# Biaxial strain in the (010) plane required for a target volume per atom in WMo (Cmmm)

The aim is to find the biaxial strain in the (010) plane at which the volume per atom of WMo (Cmmm) reaches 16.715 Å³, within 0.030 Å³. This is determined from LAK calculations in VASP 6.6.1. The available settings are limited to -1.5, -0.75, 0, +0.75 and +1.5 %.

Starting at 0 %, the result is 16.433 Å³. The last result is too low. Given that stretching a crystal usually gives it more volume, the search moves to +1.5 %. This setting yields 16.716 Å³. This meets the target within the tolerance. The search ends after two runs.